The pressure at which the lattice parameter c of TaWMo2Si4Ge4 (Imm2) reaches 8.043 Å, within 0.010 Å, is sought by calculations with PBE in CP2K. No settings other than 0, 5, 10 and 20 GPa can be used for runs.

A value of 8.163 Å results from the initial run at 0 GPa.
The value obtained so far is too high. Since pressure usually shortens the lattice parameters, 5 GPa was run next, and 8.096 Å was obtained.
By linear estimate, the target should be reached at about 9.0 GPa. The next run is therefore made at 10 GPa, which gives 8.038 Å.
The result is close enough to 8.043 Å, so the search is ended. In total, three runs were made.

All runs are reported below in the sequence in which they were performed.

```
pressure (GPa),c (Å)
0,8.163
5,8.096
10,8.038
```